We look for a Young's modulus of 160.20 GPa, within 6.00 GPa, among 12 crystals of space group Imma. Each candidate is calculated in turn with SevenNet-0 in SevenNet 0.13.0. The formation energy of each candidate is known from earlier calculations:

```
candidate,formation energy (eV/atom)
ZrHfMn,0.0262
WMoSi4,-0.4941
ScAlO3,-3.2345
ZnCdGeO4,-1.3689
ZnGeSnO4,-1.2624
TiMnCo,-0.3227
Zr2CO,-1.7139
ZnCdSnO4,-1.4116
SrNiPt,-0.4070
CoCu2S4,-0.2106
ZnCdSiO4,-1.6823
AlGaO3,-2.3479
```

Earlier results for crystals of space group Imma show that those with a higher formation energy mostly have a lower Young's modulus. This guides the choice of the next candidate.

For ZrHfMn, the first candidate, the result is 65.45 GPa. Below the target. Next is ZnCdGeO4, with a formation energy of -1.3689 eV/atom, which is lower. The calculation gives 131.16 GPa. A straight line through the last two results puts the target at a formation energy of about -1.9855 eV/atom. Of the crystals left, Zr2CO comes nearest, at -1.7139 eV/atom, and gives 225.53 GPa. From the last two results, a straight line meets the target at a formation energy of roughly -1.4751 eV/atom. Among those left, ZnCdSnO4 is nearest with -1.4116 eV/atom, and its result is 117.74 GPa. A linear estimate through the last two points gives a formation energy of about -1.5307 eV/atom. The remaining crystal closest to that is ZnCdSiO4, at -1.6823 eV/atom. It comes out at 155.95 GPa. So this crystal meets the target 160.20 GPa, and no further candidates need to be checked.